## Finding the pressure that gives HfWCN (R3m) a target lattice parameter c

We look for the pressure at which HfWCN (R3m) has a lattice parameter c of 15.238 Å, within 0.010 Å, and run PBE calculations in GPAW to find it. The data set contains runs at 0, 5, 10 and 15 GPa only.

The first run, at 0 GPa, gives 15.499 Å. Because the value is too high and pressure usually shortens the lattice parameters, the search chooses 10 GPa next. That run returns 15.323 Å.

A straight line through the last two runs reaches the target at about 14.8 GPa. The nearest available setting is 15 GPa, which gives 15.245 Å. That matches the target of 15.238 Å within the tolerance, and the search ends after three runs.